### Screening crystals that contain boron for a target maximum zone-centre phonon frequency without LO shift

This search covers 12 crystals that contain boron. The target maximum zone-centre phonon frequency without LO shift is 786 cm⁻¹, within 20 cm⁻¹. Candidates are calculated one after the other with r2SCAN in VASP.

For every candidate, the mean atomic mass is known in advance. It is listed below.

```json
[
  {"candidate": "TaSn2B", "structure": "P3m1", "mean atomic mass (u)": 107.29},
  {"candidate": "GaBN2", "structure": "P-4m2", "mean atomic mass (u)": 27.14},
  {"candidate": "AlBSb2", "structure": "R3m", "mean atomic mass (u)": 70.33},
  {"candidate": "GaBP2", "structure": "P3m1", "mean atomic mass (u)": 35.62},
  {"candidate": "InBP2", "structure": "P-4m2", "mean atomic mass (u)": 46.89},
  {"candidate": "NbGe2B", "structure": "P3m1", "mean atomic mass (u)": 62.24},
  {"candidate": "B2PN", "structure": "P-4m2", "mean atomic mass (u)": 16.65},
  {"candidate": "AlBAs2", "structure": "P-3m1", "mean atomic mass (u)": 46.91},
  {"candidate": "GaB2PN2", "structure": "P3m1", "mean atomic mass (u)": 25.06},
  {"candidate": "AlBN2", "structure": "P3m1", "mean atomic mass (u)": 16.45},
  {"candidate": "BP", "structure": "R-3m", "mean atomic mass (u)": 20.89},
  {"candidate": "BSbP2", "structure": "P3m1", "mean atomic mass (u)": 48.63}
]
```

Guide for the search: in earlier results for crystals that contain boron, the maximum zone-centre phonon frequency without LO shift is mostly lower where the mean atomic mass is higher.

The search starts with GaB2PN2. Result: 989 cm⁻¹. The last result is too high, so the search moves to a higher mean atomic mass. BSbP2 (48.63 u) gives 789 cm⁻¹. This crystal meets the target. The search is complete.